Target volume per atom for Ga5As3P2 (Cm): search over strain along [100] under uniaxial stress

We search for the strain along [100] under uniaxial stress that brings the volume per atom of Ga5As3P2 (Cm) to 21.79 Å³, allowing 0.03 Å³, using PBEsol in VASP 6.6.1. The setting can take the values 0, +1.5, +3 and +4.5 %, and runs at intermediate settings are not possible.

At 0 %, the first result is 21.59 Å³. Setting +3 % is tried next and gives 21.99 Å³. The choice follows from the last result being too low, since stretching a crystal usually gives it more volume. A linear estimate from the last two runs puts the target near +1.5 %. We run at +1.5 %, the closest available setting, and obtain 21.79 Å³. This is within the tolerance, so the search stops here.